## Matching a wanted effective electron mass among crystals that contain silicon

This section looks for one among 11 crystals that contain silicon with an effective electron mass of 0.331 mₑ, within 0.010 mₑ. Candidates are calculated one at a time with AM05 in SIESTA. The following table collects known values. It lists the minimum direct gap of each candidate, as found in earlier calculations.

| candidate | minimum direct gap (eV) |
|---|---|
| Zn4SiGeO8 (P3m1) | 2.0 |
| SiC (wurtzite) | 3.8 |
| SiO2 (rutile) | 5.2 |
| In2CdSiO6 (R-3) | 1.3 |
| Mg3ZnSi2O8 (R-3m) | 3.6 |
| CdSiAs2 (I-42d) | 0.6 |
| KAlSiO4 (P31c) | 4.6 |
| SiGe2Sn3N8 (Pm) | 0.9 |
| SiGeO4 (P-42_1m) | 2.5 |
| SiO2 (P6_222) | 5.9 |
| Mg2SiGeO6 (Cm) | 3.4 |

The choice is guided by earlier results. For crystals that contain silicon, those with a larger minimum direct gap mostly show a larger effective electron mass.

The search starts with SiO2 (P6_222). It gives 0.731 mₑ. This lies above the target. A crystal with a smaller minimum direct gap is tried next: Zn4SiGeO8, at 2.0 eV. The result is 0.288 mₑ. On a straight line through the last two points, the target lies at a minimum direct gap of about 2.4 eV. SiGeO4, with 2.5 eV, is nearest among those left. Its result is 0.331 mₑ. That matches the target. No further crystal needs to be checked.